## Strain normal to the plane of C (P6_3/mmc) as a function of biaxial strain in the (0001) plane

Target: a strain normal to the plane of 0.12 % for C (P6_3/mmc), within 0.02 %. Setting varied: biaxial strain in the (0001) plane. Method: r2SCAN+rVV10 in VASP. For this question, the choice is limited to -1, -0.5, +0.5 and +1 %, since those are the only settings at which runs are possible.

Starting at -1 %, we obtain -0.23 %. We began at the edge of the range of settings, and the value fell short. The search can only continue on the remaining side, and the next candidate is -0.5 %, giving -0.12 %. From a linear estimate through the last two points, the target should be reached at roughly +0.59 %. Running at the nearest setting, +0.5 %, gives 0.12 %. That meets the target: at +0.5 % the value is 0.12 %.